We look for the biaxial strain in the (0001) plane at which the density of SiGe2Pb (P3m1) equals 5.862 g/cm³, allowing a tolerance of 0.010 g/cm³. The answer comes from calculations with PBE in GPAW 26.7.0. Calculations are available only at the following settings: -1.6, -0.8, 0, +0.8 and +1.6 %.

The search starts at 0 %, and the value there is 5.795 g/cm³. The value so far is too low. Since stretching a crystal usually lowers its density, the next setting to try is -0.8 %, which gives 5.862 g/cm³. The value is within the tolerance, which completes the search after two runs.